A crystal with a set mean nearest-neighbour distance among crystals that contain barium

Search over 10 crystals that contain barium. Target mean nearest-neighbour distance: 2.1508 Å within 0.0100 Å. Each candidate is a separate MS2 calculation in VASP.

The mean atomic mass is already known for every candidate:

| candidate | structure | mean atomic mass (u) |
|---|---|---|
| BaCaSn2O6 | P4/mmm | 51 |
| Ba2ZrPbO6 | I4/m | 67 |
| BaPbO3 | Imma | 79 |
| BaO | P6_3/mmc | 77 |
| BaFe2As2 | I4/mmm | 80 |
| Ba2NbRuO6 | P4/mmm | 56 |
| Ba2ZrHfO6 | Fm-3m | 64 |
| BaTiSnPbO6 | F-43m | 61 |
| BaTiO3 | P4mm | 47 |
| BaZrO3 | cubic perovskite | 55 |

The search relies on earlier results for crystals that contain barium. In these, the mean nearest-neighbour distance is mostly larger where the mean atomic mass is higher.

BaZrO3 is calculated first. It gives 2.2734 Å.

That is too high. Next comes a crystal with a lower mean atomic mass: BaTiO3, at 47 u. It gives 2.1477 Å.

This is the crystal that was looked for. The search ends here.